# Search among crystals that contain tungsten for a crystal with a prescribed density

Calculations with VASP at the rev-vdW-DF2 level were carried out candidate by candidate to find which of 15 crystals that contain tungsten has a density of 8.639 g/cm³ within 0.100 g/cm³.

For every candidate, the mean atomic mass was available beforehand and is given below.

| candidate | mean atomic mass (u) |
|---|---|
| NbW3Se8 (Pm) | 106.35 |
| WTeSe (R3m) | 130.14 |
| TiWP2Cl2 (P-6m2) | 60.76 |
| W4Te7Se (Cm) | 142.29 |
| Ta5W (Cmmm) | 181.43 |
| WMoS4 (Cc) | 68.01 |
| W3SnSe8 (Imm2) | 108.50 |
| TaW3Te2Se6 (P-6m2) | 121.79 |
| W3MoTe4S4 (Pm) | 107.18 |
| VW3SeS7 (P3m1) | 75.49 |
| TaW2Se4S2 (P3m1) | 103.18 |
| WSnSe4 (P-6m2) | 103.07 |
| WMoSe6 (Amm2) | 94.20 |
| WMoO6 (P4/n) | 46.97 |
| WTeS (Pm) | 114.50 |

Since earlier results for crystals that contain tungsten show that a higher mean atomic mass mostly goes with a higher density, the candidates are chosen with this in mind.

1. For the first candidate, WMoO6, the calculation gives 5.763 g/cm³.
2. The value lies below the target, and the next candidate, VW3SeS7, has a higher mean atomic mass of 75.49 u. It yields 6.944 g/cm³.
3. On a linear estimate, the target should be met at a mean atomic mass near 116.42 u. WTeS, with a mean atomic mass of 114.50 u, is the nearest of the remaining crystals and gives 8.680 g/cm³.

As this value agrees with 8.639 g/cm³ within the tolerance, this is the crystal sought, and the search ends here.